The task is to find, among 14 crystals of two elements, one with a minimum optical phonon frequency within 10.0 cm⁻¹ of 276.4 cm⁻¹. Each candidate requires a separate r2SCAN calculation in VASP.

Values of mean atomic mass, already known for all candidates, are as follows.

| candidate | mean atomic mass (u) |
|---|---|
| Ag3Pt (Cu3Au type) | 130 |
| PtSb2 (Pa-3) | 146 |
| Sn5C3 (P-43m) | 79 |
| MgAu2 (I4/mmm) | 139 |
| ReP2 (P6_3/mmc) | 83 |
| Si3Ge (Pmc2_1) | 39 |
| VS (NiAs type) | 42 |
| LaSi2 (I4/mmm) | 65 |
| TiAl3 (Cu3Au type) | 32 |
| HgSe (wurtzite) | 140 |
| BaSn5 (P6/mmm) | 122 |
| TiAl (P4/nmm) | 37 |
| CrB (Cmcm) | 31 |
| Al2Cu (I4/mcm) | 39 |

In earlier results for crystals of two elements, the minimum optical phonon frequency mostly falls as the mean atomic mass rises: a higher mean atomic mass goes with a lower minimum optical phonon frequency. The candidates are chosen accordingly. Calculation begins with Sn5C3, which gives 75.7 cm⁻¹. Too low. Next: CrB, with a lower mean atomic mass (31 u). Result: 285.0 cm⁻¹. With this result the crystal matches the target of 276.4 cm⁻¹ within the tolerance, and the search stops.